## Screening crystals of space group P3m1 for a set value of estimated Vickers hardness

This report tracks a search among 9 crystals of space group P3m1 for an estimated Vickers hardness of 3.35 GPa within 0.10 GPa, using GFN1-xTB in tblite 0.8.0, one candidate per run.

Earlier calculations give the following bulk modulus for the candidates:

| candidate | bulk modulus (GPa) |
|---|---|
| Si2Ge3Sn | 69 |
| Al3BAs2P2 | 82 |
| SiGe | 76 |
| Si3Ge3Sn2 | 66 |
| Al2Ga6As7P | 55 |
| Si3Sn | 74 |
| Al2Ga4As3P3 | 59 |
| Ge5Sn2C | 74 |
| Si3Ge2SnC2 | 99 |

Earlier results show that for crystals of space group P3m1 the bulk modulus and the estimated Vickers hardness mostly rise together: a higher bulk modulus, a higher estimated Vickers hardness. The choice follows this rule.

Si3Ge3Sn2 comes first and gives 2.70 GPa. Below target. The next candidate, Si3Sn, has a higher bulk modulus of 74 GPa and gives 4.66 GPa. A straight line through the last two results meets the target at a bulk modulus of about 69 GPa, so we calculate Si2Ge3Sn, the nearest remaining at 69 GPa, and get 4.60 GPa. The search has ended without a match. The results so far and the search rule put the wanted bulk modulus between 66 GPa and 69 GPa, but no untried candidate falls in that range. The closest result came from Si3Ge3Sn2, with 2.70 GPa.